# Finding a target transverse speed of sound among crystals of space group R3

The search covers 11 crystals of space group R3. Target: a transverse speed of sound of 3.34 km/s, within 0.07 km/s. Each run is one MACE-MPA-0 calculation in MACE 0.3.16 for one candidate.

Earlier calculations give the mean nearest-neighbour distance of each candidate:

| candidate | mean nearest-neighbour distance (Å) |
|---|---|
| LuY2ScO6 | 2.16 |
| Mg2ZrGeO6 | 1.98 |
| GaInBi2O6 | 2.12 |
| Y2ScAlO6 | 2.03 |
| AlGaBi2O6 | 2.01 |
| Li2ZrMoO6 | 1.97 |
| LaLuScAlO6 | 2.04 |
| Mg2ZrTiO6 | 1.99 |
| AlCo4Ge3 | 2.37 |
| CoNi2TeO6 | 1.99 |
| In8AsP7 | 2.57 |

In crystals of space group R3, mean nearest-neighbour distance and transverse speed of sound mostly move in opposite directions: a larger mean nearest-neighbour distance goes with a lower transverse speed of sound. Earlier results show this, and we use it here. First candidate: Mg2ZrTiO6. Result: 4.26 km/s. This is too high. So the next crystal should have a larger mean nearest-neighbour distance. We take LuY2ScO6, with mean nearest-neighbour distance 2.16 Å. It gives 3.43 km/s. The result is above the target. Next: a crystal with a larger mean nearest-neighbour distance, namely AlCo4Ge3 (2.37 Å). Result: 3.35 km/s. That matches the target. The search stops here.